At which thickness of a film with (0001) faces does the electron affinity of MgSiO3 (R-3) come to 0.628 eV, within 0.006 eV? We settle this by calculations with r2SCAN in VASP. Calculations are available only at the following settings: 4.6, 9.1, 13.7 and 18.3 Å.

A first calculation at 4.6 Å yields 0.855 eV.

Starting at the limit of the range, the first run gave too high a value. The remaining settings all lie on one side of it. Of these, 9.1 Å comes next. Its run gives 0.646 eV.

The last step went the right way but not far enough, so we go on to 18.3 Å, which gives 0.609 eV.

With the target enclosed by the results at 9.1 Å and 18.3 Å, we choose 13.7 Å between them and obtain 0.625 eV.

The result lies within the tolerance of the target value, so no further runs are needed.